Which share of Sn replaced by Sb gives Ca2Sn3Pb3 (P-4m2) a volume per atom of 29.21 Å³? We accept results within 0.03 Å³. The calculations use UPET 0.3.1 with PET-OMat-S. The available settings are 0, 33.3, 66.7 and 100 %. Runs at any other setting are not possible.

Our first calculation is at 0 %. It yields 28.83 Å³. We started at an extreme setting. The value there is too low. This leaves settings on one side only. Next comes 33.3 %, with a result of 29.23 Å³.

The value matches 29.21 Å³ within the tolerance, and no further run is needed. If we interpolate between the runs, we get 29.21 Å³ exactly at about 31.6 %.